For Nb (bcc), the biaxial strain in the (001) plane is sought that brings the strain normal to the plane to 1.5 %, within 0.2 %, using PBE calculations in CP2K. The accessible settings are limited to -1.5, -0.75, +0.75 and +1.5 %.

A first calculation at -0.75 % returns 0.8 %. The current value is too low, and a crystal that is stretched in a plane usually gets thinner across it. This points to -1.5 % as the next setting. It gives 1.6 %.

This matches the target within the tolerance. The search ends here, after two runs. Between the runs, interpolation gives about -1.406 % for a value of exactly 1.5 %.